For 12 crystals of space group P-6 that contain germanium I look for a density of states near the Fermi level of 0.762 states/eV per atom, allowing 0.030 states/eV per atom. The density of states near the Fermi level is calculated in GPAW with PBEsol, one candidate after another. Earlier calculations give the following values of mean nearest-neighbour distance for the candidates.

| candidate | mean nearest-neighbour distance (Å) |
|---|---|
| Co3Pd3Si2Ge | 2.36 |
| Pd3Ru3Si2Ge | 2.44 |
| Pd3Pt3Si2Ge | 2.47 |
| Hf3Co3SiGe2 | 2.50 |
| Nb3Co3Si2Ge | 2.43 |
| Ti3Co3SiGe2 | 2.40 |
| Pt6Si2Ge | 2.47 |
| Co3Mo3SiGe2 | 2.38 |
| Ta3Co3SiGe2 | 2.43 |
| Hf3Co3Si2Ge | 2.50 |
| Zr3Co3SiGe2 | 2.52 |
| Pd6SiGe2 | 2.48 |

The choice is guided by a trend seen earlier for crystals of space group P-6 that contain germanium. Where the mean nearest-neighbour distance is larger, the density of states near the Fermi level is mostly lower.

Beginning with Hf3Co3SiGe2, I get 0.657 states/eV per atom. That is too low, so I turn to a crystal with a smaller mean nearest-neighbour distance: Pd6SiGe2, whose mean nearest-neighbour distance is 2.48 Å. It gives 0.211 states/eV per atom. Contrary to the rule of thumb, Pd6SiGe2 lands further from the target. The mean nearest-neighbour distance evidently does not decide everything, and the search goes on. To bring the value up I take Ti3Co3SiGe2, whose mean nearest-neighbour distance of 2.40 Å is smaller. It yields 0.771 states/eV per atom. So this is the crystal the search was meant to find.